Screening crystals that contain niobium for a target formation energy

Using the unnamed code with r2SCAN, the workflow calculates the formation energy of 11 crystals that contain niobium one by one until it finds a value of -2.3532 eV/atom, within 0.0900 eV/atom. The following table lists the known mean atomic mass of each candidate.

```
candidate,structure,mean atomic mass (u)
KLiNb2O6,R3,32.78
Nb3GeO8,P4/mmm,39.95
NbV3Si4,Pmmm,44.76
TaNb2P3,P2/m,76.61
TaNb2Sb3,Cm,122.01
Nb2VN3,P-6m2,46.46
Ta2NbGe3,P-3m1,112.12
NbAu2,I4/mmm,162.28
Nb2PtIrW4,Pm,163.56
Nb4GeC3,P-43m,60.04
NbW2CN2,Amm2,83.44
```

For crystals that contain niobium, a higher mean atomic mass has mostly been found together with a higher formation energy in earlier results. The search uses this to decide which candidate to calculate next.

1. The search starts with NbV3Si4, and the calculation gives -0.3053 eV/atom.
2. With the last result too high, KLiNb2O6 is chosen next for its lower mean atomic mass of 32.78 u. Its calculation gives -2.7311 eV/atom.
3. Drawing a straight line through the two most recent results places the target near a mean atomic mass of 34.65 u. The nearest remaining crystal is Nb3GeO8, at 39.95 u, which yields -2.3129 eV/atom.

This crystal satisfies the target within the tolerance, which ends the search after three runs.